Goal: find a crystal among 13 crystals that contain aluminium with a volume per atom of 17.982 Å³ ± 0.900 Å³. Each candidate gets its own PBE+D3 run in CP2K 2026.2.

For reference, the mean atomic mass of each candidate, known beforehand:

```
candidate     structure  mean atomic mass (u)
AlBN2              P3m1                  16.5
Al5B2As5P2          R3m                  42.4
Al2In4Sb3As3       P3m1                  91.9
Al2S3              C2/m                  30.0
La2LuAlO6          C2/m                  57.6
LuAlGaInO6           Cm                  48.2
Al2InSb3           P3m1                  89.0
Al2SbP            P-4m2                  51.7
Al2Ga3Sb3P2         R3m                  69.0
Al2SiO5            C2/c                  20.3
AlInAsP            P3m1                  61.9
Al3Sb2As           P3m1                  66.6
AlGa6As4N3          R3m                  56.2
```

For crystals that contain aluminium, previous results show the volume per atom is mostly larger where the mean atomic mass is higher. We use this to pick the next candidate.

I started with Al2SiO5, which gives a volume per atom of 8.585 Å³.

Too low. Going to a higher mean atomic mass, I picked LuAlGaInO6 (48.2 u), which gives 11.733 Å³.

That's too low, so next is a crystal with a higher mean atomic mass: Al3Sb2As, at 66.6 u. It gives 27.588 Å³.

The last two results, joined by a straight line, point to a mean atomic mass of about 55.5 u. Among the candidates left, AlGa6As4N3 is nearest, with 56.2 u, and gives 18.025 Å³.

This result fits, so this crystal is the answer and the search ends.